## Screening crystals that contain titanium for a target formation energy

Here we search 12 crystals that contain titanium for a formation energy of -2.842 eV/atom, allowing 0.090 eV/atom either way. Every calculation is a PBEsol run in the unnamed plane-wave code, made for one candidate before moving on.

We begin with the volume per atom of each candidate, known from previous calculations and set out below.

```json
[
  {"candidate": "TiTaSi2 (P-6m2)", "volume per atom (Å³)": 15.1},
  {"candidate": "ZrTiPb2O6 (I4/m)", "volume per atom (Å³)": 13.0},
  {"candidate": "TiSb2 (I4/mcm)", "volume per atom (Å³)": 21.0},
  {"candidate": "TiIr2Mo5 (P-4m2)", "volume per atom (Å³)": 15.1},
  {"candidate": "Ti2TaW5 (I4/mmm)", "volume per atom (Å³)": 15.8},
  {"candidate": "Pr2TiMnO6 (Fm-3m)", "volume per atom (Å³)": 11.1},
  {"candidate": "Ti4Co4SbAs3 (P-43m)", "volume per atom (Å³)": 14.7},
  {"candidate": "ZrTiGe (R3m)", "volume per atom (Å³)": 19.6},
  {"candidate": "ZrTiZn2O6 (R3)", "volume per atom (Å³)": 10.9},
  {"candidate": "Ti3MoC4 (I4/mmm)", "volume per atom (Å³)": 9.9},
  {"candidate": "HfTi3Si3Ge (Pm)", "volume per atom (Å³)": 15.4},
  {"candidate": "K2TiTeO6 (Amm2)", "volume per atom (Å³)": 12.3}
]
```

For crystals that contain titanium, earlier results indicate that the formation energy is mostly higher where the volume per atom is larger. We let this steer the search.

1. We begin with ZrTiPb2O6, and its formation energy is found to be -2.440 eV/atom.
2. To bring the value down, we move to Pr2TiMnO6, whose volume per atom of 11.1 Å³ is smaller. Its result is -2.905 eV/atom.

That matches the target of -2.842 eV/atom, so this crystal is the one sought.